Here we search among 10 crystals of space group P3m1 for one with a bulk modulus of 221.7 GPa, within 7.0 GPa. Each candidate is calculated in turn with PET-MAD-S 1.6 in UPET 0.3.1. For each candidate, the volume per atom is available from previous calculations and is listed below.

| candidate | volume per atom (Å³) |
|---|---|
| ZnSiBi2 | 31.10 |
| InAuPdSn | 21.22 |
| NbAl2WN4 | 11.43 |
| MgZn2AsP | 18.21 |
| HfWSi | 17.73 |
| AlGa2In3As6 | 25.62 |
| AlGa2Sb3 | 29.12 |
| TiTa2Nb3N6 | 10.68 |
| AlGa4InSb6 | 30.00 |
| GaCuS2 | 18.84 |

Among crystals of space group P3m1, a larger volume per atom has mostly gone together with a lower bulk modulus in earlier results. This helps us decide which candidate to try.

Our first choice is AlGa2Sb3. Its bulk modulus is 49.6 GPa. The result is below the target, so we pick a crystal with a smaller volume per atom. NbAl2WN4, at 11.43 Å³, gives 234.2 GPa. That is too high, so next comes a crystal with a larger volume per atom: HfWSi, whose volume per atom is 17.73 Å³. It gives 155.2 GPa. After three runs, the search stops without finding the crystal. The rule behind the search places its volume per atom between 11.43 Å³ and 17.73 Å³, and no candidate left untried has a value there. The nearest we came was NbAl2WN4, with 234.2 GPa.